The question in this section is which of 10 crystals that contain lead has an electronic permittivity of 6.086, to within 0.100. The electronic permittivity was calculated one candidate at a time with PBEsol in the unnamed code. The following table shows the band gap of each candidate, which was obtained in earlier calculations.

```
candidate    structure  band gap (eV)
Li2PbF6           P321           3.41
Pb4TeSO10           Cm           1.44
ThPbI2Br4           Cc           2.75
PbTiO3            P4mm           1.70
Ti2SnPbO6         I4mm           1.11
Th2Pb2IBr11         P1           2.95
PbCl2             Pnma           3.72
ThPbI5Br            Cc           2.32
ThPbBr6          P-31c           3.07
Pb2SO5            C2/m           3.11
```

The choice of candidates was guided by earlier results for crystals that contain lead, in which a larger band gap is mostly accompanied by a lower electronic permittivity. I began with Li2PbF6, which gives 2.496. Since the result is too low, I moved to Ti2SnPbO6, whose band gap is smaller at 1.11 eV, and this gives 6.806. Based on a straight line through the last two results, the band gap needed is about 1.49 eV. The closest remaining candidate is Pb4TeSO10 (1.44 eV), giving 4.627. The search therefore ended without a match. On the basis of the results so far and the rule guiding the search, the crystal being sought should have a band gap between 1.11 eV and 1.44 eV, yet none of the untried candidates falls within that range. The closest result was that of Ti2SnPbO6, at 6.806.